**Searching crystals that contain oxygen for a crystal with the wanted volume per atom**

You want to know which of 11 crystals that contain oxygen comes to a volume per atom of 12.43 Å³, give or take 0.20 Å³. I work through them one at a time with MACE-MPA-0 in MACE 0.3.16. The mean atomic mass is known for all candidates, as listed below.

```json
[
  {"candidate": "BaSbO3", "structure": "C2/m", "mean atomic mass (u)": 61},
  {"candidate": "Ba2SrSn3O9", "structure": "P-3m1", "mean atomic mass (u)": 57},
  {"candidate": "ScTaO4", "structure": "Cmmm", "mean atomic mass (u)": 48},
  {"candidate": "KZr2AlO6", "structure": "Amm2", "mean atomic mass (u)": 34},
  {"candidate": "AlCoNO", "structure": "Pmc2_1", "mean atomic mass (u)": 29},
  {"candidate": "SrCu3O4", "structure": "P4/mmm", "mean atomic mass (u)": 43},
  {"candidate": "Li2CdGeO4", "structure": "Pmn2_1", "mean atomic mass (u)": 33},
  {"candidate": "LiAgIr2O6", "structure": "R3", "mean atomic mass (u)": 60},
  {"candidate": "Sr2CaWO6", "structure": "I4/m", "mean atomic mass (u)": 50},
  {"candidate": "TiVO4", "structure": "P2_1/c", "mean atomic mass (u)": 27},
  {"candidate": "CuSiO3", "structure": "R3c", "mean atomic mass (u)": 28}
]
```

The choice follows a trend from earlier results for crystals that contain oxygen: a higher mean atomic mass mostly comes with a larger volume per atom.

My first calculation is for AlCoNO and gives 11.44 Å³. That is too low, so I take a crystal with a higher mean atomic mass next: Li2CdGeO4, whose mean atomic mass is 33 u. It gives 12.31 Å³. That is within the tolerance, so this is the crystal the search was for.